We ask which of 11 crystals that contain lutetium has a maximum zone-centre phonon frequency without LO shift of 789.6 cm⁻¹, within 7.0 cm⁻¹, and calculate the maximum zone-centre phonon frequency without LO shift one candidate at a time with r2SCAN+D3(BJ) in the unnamed plane-wave code.

Each candidate already has a calculated volume per atom, shown in the table.

```
candidate  structure  volume per atom (Å³)
LuBiS2O       P4/nmm                20.706
LuInCu2O4      P-3m1                13.945
Lu2Zr2O7       Fd-3m                12.670
LaLuO3         P-6m2                19.845
Ca2LuTaO6     P4/mmm                13.643
LuYAl2O6        Imm2                 9.921
LuYIn2O6        Imm2                13.103
Lu2O3           Ia-3                13.785
LuSbO4        I4_1/a                11.968
LuNbO4        I4_1/a                11.756
Ba2LuSbO6      Fm-3m                14.499
```

Earlier results for crystals that contain lutetium show that those with a larger volume per atom mostly have a lower maximum zone-centre phonon frequency without LO shift. This guides the choice of candidates. Our first calculation, on Lu2O3, returns 621.0 cm⁻¹. Since the value lies below the target, we choose a smaller volume per atom and calculate LuYAl2O6 (9.921 Å³), which gives 787.6 cm⁻¹. The search therefore ends with this crystal after two runs.